We have 11 crystals of space group P-4m2 and want one with a minimum direct gap of 0.586 eV, give or take 0.100 eV. Each candidate gets its own LDA calculation in SIESTA.

Earlier calculations already give the formation energy of each candidate, listed below.

| candidate | formation energy (eV/atom) |
|---|---|
| TiGeO4 | -2.57 |
| Si2GeSn | 0.11 |
| ZnPbTe2 | -0.08 |
| Al2AsP | -0.55 |
| AlBP2 | -0.29 |
| GaAlN2 | -1.45 |
| MgZnTe2 | -0.51 |
| GaAlP2 | -0.50 |
| LiInSe2 | -0.87 |
| Al2SbAs | -0.30 |
| ZrHfO4 | -3.96 |

The search draws on a trend in earlier results for crystals of space group P-4m2. Those with a higher formation energy mostly show a smaller minimum direct gap. We begin with LiInSe2, which gives 1.188 eV. Too high. We turn to AlBP2, whose formation energy is higher at -0.29 eV/atom, and obtain 0.626 eV. This crystal fits the target, and the search finishes after two runs.